The lattice parameter c of MnSnO3 (R-3) depends on the pressure, and the task is to find the setting at which it equals 14.216 Å within 0.030 Å. All calculations use rigid-ion Morse in LAMMPS. Only the settings 0, 3, 6, 9 and 12 GPa are available for the runs.

Starting at 3 GPa, the calculation returns 14.490 Å. Pressure usually shortens the lattice parameters, as is known from physics. With the current value too high, this fixes the side on which the next setting lies, and 9 GPa was therefore run. Its result was 14.233 Å. This is within the tolerance, and the search ends here after two runs.